Calculations with PBEsol in the unnamed code were used to locate the biaxial strain in the (0001) plane at which the mean nearest-neighbour distance of AgAu3O2 (R-3m) came to 2.074 Å, within 0.001 Å. Only the settings -1.5, -0.75, 0, +0.75 and +1.5 % were available for the calculations.

A first calculation was performed at +0.75 % and yielded 2.062 Å. The value so far was too low, so a second calculation was performed at 0 % to determine the direction. This gave 2.066 Å. A straight line through the last two runs reached the target at about -1.50 %. The nearest available setting, -1.5 %, gave 2.074 Å. The result was accordingly accepted as matching the target of 2.074 Å, and the search was stopped.